At what biaxial strain in the (001) plane does the density of ZrHfO4 (P-4m2) come to 7.6 g/cm³, within 0.1 g/cm³? Calculations with RPBE in VASP will settle this. It is worth stating the constraint explicitly: the only settings available for runs are -1, 0, +1 and +2 %.

At +1 %, the starting point, the result is 7.8 g/cm³.

The value so far is too high. Since stretching a crystal usually lowers its density, the next setting should lie on the side this indicates, and so we take +2 %, which gives 7.6 g/cm³.

The result is close enough to the target of 7.6 g/cm³, and no further runs are needed.